The biaxial strain in the (111) plane is sought at which the density of LiAl (Fd-3m) reaches 1.817 g/cm³, within 0.006 g/cm³. This is answered by calculations with r2SCAN in GPAW. Only the settings -2, -1, 0, +1 and +2 % are available for runs.

A first run at 0 % gives 1.755 g/cm³. -2 % is chosen next. The reason is that the current value is too low and stretching a crystal usually lowers its density. The run at -2 % gives 1.821 g/cm³.

The target of 1.817 g/cm³ is therefore reached within the tolerance. The search stops here. The exact target, 1.817 g/cm³, is expected at about -1.88 % by interpolation between the runs.